Take 12 crystals that contain oxygen. We're looking for a minimum direct gap of 3.58 eV, to within 0.10 eV. We compute one candidate at a time, with revPBE+D3(BJ) in CP2K 2026.2.

The table lists the mean atomic mass for each candidate. We have those numbers already.

```
candidate         mean atomic mass (u)
CeO2 (fluorite)                  57.37
AlGa2InO6 (R3)                   37.72
Mg3ZnO4 (P4/mmm)                 25.29
ZnIn2O4 (spinel)                 51.29
SnO2 (Imma)                      50.24
Zn3N2O8 (P2_1/c)                 27.09
SrPbO2 (Pma2)                    81.70
KCaCO3F (P-6m2)                  22.60
CsNaI2O8 (R-3m)                  44.81
MgZn4O5 (R3m)                    36.58
LuAl2GaO6 (R3)                   39.47
Si2N2O (Cmc2_1)                  20.04
```

Here is a useful trend. Among crystals that contain oxygen, when the mean atomic mass is higher, the minimum direct gap is mostly smaller. Earlier results show this. We follow it. Start with ZnIn2O4. It comes out at 1.26 eV. That's below the target. We go for a lower mean atomic mass: KCaCO3F, with 22.60 u. Result: 4.71 eV. Put a straight line through the last two results. It puts the target at a mean atomic mass of about 32.00 u. Of those left, MgZn4O5 comes closest, at 36.58 u. It gives 1.03 eV. A linear estimate from the last two results says: mean atomic mass near 26.89 u. The nearest candidate left is Zn3N2O8, with 27.09 u. Result: 3.34 eV. From the last two points, a straight line gives a mean atomic mass of roughly 26.10 u. Mg3ZnO4 is closest among the rest, at 25.29 u. We get 3.60 eV. So this is the crystal we were looking for.